**Selecting from crystals of three elements by minimum optical phonon frequency**

Among 8 crystals of three elements, the search looks for a minimum optical phonon frequency of 47.3 cm⁻¹, within 5.0 cm⁻¹. Each candidate receives its own calculation with PET-MAD-S 1.6+D3(BJ) in UPET.

The table below lists the volume per atom for each candidate, taken from earlier calculations.

| candidate | structure | volume per atom (Å³) |
|---|---|---|
| GaAlSb2 | R3m | 28.764 |
| Ru4Ge3C | R3 | 13.396 |
| Hf3Si3N8 | C2 | 11.514 |
| AlGa4As5 | R3m | 22.470 |
| TaNbN2 | Imm2 | 10.724 |
| SnPb3I8 | P2/m | 42.209 |
| Si3GeC4 | P3m1 | 10.638 |
| Sb4Te5Se | C2/m | 31.946 |

The search relies on a trend from earlier results for crystals of three elements: where the volume per atom is larger, the minimum optical phonon frequency is mostly lower.

The first result, for SnPb3I8, is 20.2 cm⁻¹.

The value is too low, so Sb4Te5Se, with a smaller volume per atom of 31.946 Å³, comes next and gives 38.4 cm⁻¹.

A straight line through the last two results puts the target at a volume per atom of about 26.927 Å³. Among the remaining candidates, GaAlSb2 comes nearest (28.764 Å³) and gives 43.9 cm⁻¹.

With this match, the search concludes after three runs.